# Matching a target minimum optical phonon frequency within a set of crystals of two elements

We want to find which of 10 crystals of two elements has a minimum optical phonon frequency of 131.89 cm⁻¹, within 20.00 cm⁻¹. We calculate the minimum optical phonon frequency for one candidate at a time with rev-vdW-DF2 in Quantum ESPRESSO. Earlier calculations supply the bulk modulus for all candidates, and I list them here.

| candidate | structure | bulk modulus (GPa) |
|---|---|---|
| ZrS2 | CdI2 type | 36.4 |
| GeS | Pnma | 31.3 |
| PbO | P4/nmm | 27.9 |
| SnO | P4/nmm | 39.6 |
| TiSe5 | Cmcm | 30.3 |
| CdCl2 | R-3m | 21.6 |
| BeCl2 | Ibam | 13.2 |
| BN | wurtzite | 374.7 |
| PdO2 | CdI2 type | 73.6 |
| PCl3 | P6_3 | 7.3 |

Among crystals of two elements, a higher bulk modulus mostly goes with a higher minimum optical phonon frequency, according to earlier results. This guides which candidate I pick next.

For the first candidate, PdO2, we obtain 480.18 cm⁻¹. Because the result is too high, we move to a lower bulk modulus and choose PCl3 (7.3 GPa). Its result is 51.84 cm⁻¹. The last two results suggest, by a straight line, a bulk modulus of about 19.7 GPa for the target. Among the candidates left, CdCl2 (21.6 GPa) is nearest, and its result is 124.28 cm⁻¹. This matches 131.89 cm⁻¹ within the tolerance, so the search ends here after three runs.